Finding the share of Ti replaced by Hf that gives Ti2SiGe (Pmmm) the lattice parameter c I want

The question is at which share of Ti replaced by Hf the lattice parameter c of Ti2SiGe (Pmmm) reaches 4.74 Å, within 0.03 Å, and PBEsol calculations in VASP 6.6.1 are used to find it. The choice is restricted to 0, 25, 50, 75 and 100 %, since those are the only settings at which runs can be made.

The search begins at 0 %, which gives 4.35 Å. The first run used the setting at the very end of the range, and its result was too low, so the search continued with the settings on the only side left, beginning with 50 %. It gave 4.55 Å.

Drawing a straight line through the two most recent points puts the target near 98 %, so the next run is at 100 %, the closest setting available, and it yields 4.82 Å. A linear estimate from the last two results points to roughly 85 %. Running at 75 %, the nearest setting to that, gives 4.69 Å. No available setting hits the target. The neighbouring settings 75 % and 100 % bracket 4.74 Å, yet both miss it by more than the tolerance, with 75 % coming closest at 4.69 Å. Interpolating linearly between them puts the target at roughly 85 %.